To find which of 11 crystals of two elements reached a longitudinal speed of sound of 5.1 km/s, within 0.2 km/s, candidates were calculated singly with PET-MAD-S 1.6+D3(BJ) in UPET 0.3.1. Previous calculations supplied the starting point, namely the volume per atom of each candidate, listed here.

| candidate | structure | volume per atom (Å³) |
|---|---|---|
| TaAs | I4_1md | 17.0 |
| HgTe | zinc blende | 34.9 |
| ZnO | zinc blende | 11.7 |
| BN | wurtzite | 5.8 |
| Mg2Si | antifluorite | 20.8 |
| SrSe | rock salt | 30.3 |
| B6Sb | R-3m | 10.1 |
| GaAs | wurtzite | 22.5 |
| Mg2Sn | antifluorite | 25.1 |
| Mg2Ge | antifluorite | 21.1 |
| FeP2 | Pnnm | 12.3 |

Among crystals of two elements, a larger volume per atom had mostly gone together with a lower longitudinal speed of sound in earlier results. The search made use of this. First came HgTe, and its longitudinal speed of sound turned out to be 2.6 km/s. That was too low, so the next candidate had a smaller volume per atom: SrSe, with 30.3 Å³. It gave 4.4 km/s. A straight line through the last two results put the target at a volume per atom of about 28.5 Å³. Of the remaining candidates, Mg2Sn came nearest, with 25.1 Å³, and it gave 5.0 km/s. This was the crystal in question, since its value lay within the tolerance of the target.